For TiN (rock salt), we look for the share of N replaced by C that gives a lattice parameter a of 3.04 Å (within 0.01 Å). Calculations with PET-OMAD-S in UPET will tell us. Our choice is limited to 0, 33.3, 66.7 and 100 %. Any other setting is outside what we can compute.

Our starting point is 33.3 %. There the value is 2.99 Å.

We are too low, and one point says nothing about the slope. Next we run at 100 %, and get 3.04 Å.

That is within the tolerance, so the search ends.